### Locating a chosen ionisation energy within films that contain tin

To find which of 11 films that contain tin has an ionisation energy of 4.44 eV within 0.02 eV, I calculated the candidates one by one with HSE06 in VASP. Before these calculations, I relaxed all structures with PBEsol.

From earlier calculations, I have the following values of band gap for the candidates.

| candidate | crystal structure | film | band gap (eV) |
|---|---|---|---|
| SnPb2TeSe2(100) | Imm2 | 8.7 Å | 1.09 |
| Si3GeSn2(100) | Imm2 | 8.2 Å, H-capped | 1.57 |
| Li2SnN2(11-20) | P-3m1 | 6.5 Å | 1.88 |
| SnPb4Se5(010) | R-3m | 8.6 Å | 1.31 |
| Ge2SnS3(11-20) | P3m1 | 5.8 Å | 0.80 |
| Si4GeSn(010) | Cm | 8.0 Å, H-capped | 1.91 |
| Ge4SnTe4Se(11-20) | R3m | 8.4 Å | 0.97 |
| MgSnO3(11-20) | R-3 | 5.3 Å | 3.57 |
| Sn2PbSe2S(10-10) | P-3m1 | 3.6 Å | 0.70 |
| KSn2AsBr2(11-20) | P-6m2 | 6.3 Å | 0.57 |
| SnPbSeS(11-20) | R3m | 6.3 Å | 0.62 |

I picked the next candidate using a trend seen in earlier results for films that contain tin, where those with a larger band gap mostly also have a higher ionisation energy.

The ionisation energy of Si4GeSn(010), the first candidate, is 5.12 eV. The value is above the target. Moving to a smaller band gap, I calculated SnPb4Se5(010), whose band gap is 1.31 eV, and found 4.80 eV. Drawing a straight line through the two most recent results gives a band gap of roughly 0.64 eV. I therefore calculated SnPbSeS(11-20) (0.62 eV), the nearest candidate left, and obtained 4.43 eV. That is within the tolerance of the target, and I stopped the search at this crystal.